To see where the volume per atom of ZnCdC4S4N4 (I-4) comes to 20.292 Å³ within 0.007 Å³, I varied the biaxial strain in the (001) plane and calculated each case with PBEsol in VASP. Of all the settings, only -2.4, -1.2, 0, +1.2 and +2.4 % are open to me for runs.

The first calculation was at 0 %. It came out at 20.329 Å³.

The value so far was too high. Since stretching a crystal usually gives it more volume, I knew which side to go to, and the next run at −1.2 % gave 20.293 Å³. Close enough to the target, so I stopped here.